**A crystal with a chosen maximum zone-centre phonon frequency without LO shift from among crystals that contain gallium**

Using MACE with MACE-MPA-0, we calculate the maximum zone-centre phonon frequency without LO shift of 12 crystals that contain gallium, one at a time, until one reaches 497.1 cm⁻¹ within 20.0 cm⁻¹.

The candidates and their known mean atomic mass are as follows.

```
candidate          mean atomic mass (u)
ScGaN2O8 (P-4)                    22.56
Sc2AlGaO6 (R3)                    28.26
Ga5AsP3N (R3m)                    53.05
GaIn4As4P (I-4m2)                 85.97
LaGa6 (Pm-3m)                     79.61
GaCoRe2 (Heusler)                125.27
YSc2GaSiO8 (Cm)                   31.12
YGa2InN4 (I-4m2)                  49.90
Ga3AlAs4 (P3m1)                   66.98
Al2GaCo3 (P4/mmm)                 50.08
GaIn5As6 (P-4m2)                  91.11
AlGa2As3 (Cm)                     65.20
```

In earlier results for crystals that contain gallium, candidates with a higher mean atomic mass were mostly those with a lower maximum zone-centre phonon frequency without LO shift. This informs which one we try next.

We start with YGa2InN4, which gives 584.2 cm⁻¹. The value is above the target. The next candidate should have a higher mean atomic mass. AlGa2As3 has 65.20 u, and it gives 332.4 cm⁻¹. A straight line through the last two results puts the target at a mean atomic mass of about 55.19 u. The closest remaining candidate is Ga5AsP3N (53.05 u), which gives 533.3 cm⁻¹. No crystal matching the target of 497.1 cm⁻¹ was found. Following the search rule, the results point to a mean atomic mass between 53.05 u and 65.20 u, yet no untried candidate lies in that interval. The closest result was for Ga5AsP3N, at 533.3 cm⁻¹.